At which biaxial strain in the (110) plane does the mean nearest-neighbour distance of RbAlO2 (Fd-3m) come to 2.142 Å, to within 0.005 Å? This is answered here by PBE calculations using VASP 6.6.1. The available settings are restricted to -1.5, 0, +1.5 and +3 %.

The first run, at +3 %, gives 2.168 Å. So far the value is too high. It is known that stretching a crystal usually moves its atoms apart, and the search is therefore moved to +1.5 %, where 2.163 Å results. The last step went in the right direction but not far enough, so 0 % is tried next. It gives 2.159 Å. Since the target was approached but not reached, the search is continued to -1.5 %, where 2.132 Å is obtained. No available setting gives a result within the tolerance. The target of 2.142 Å lies between the results for -1.5 % and 0 %, which are neighbouring settings, but neither result is close enough. The closest is obtained at -1.5 %, with 2.132 Å. A straight line between the two results reaches the target at about -0.9 %.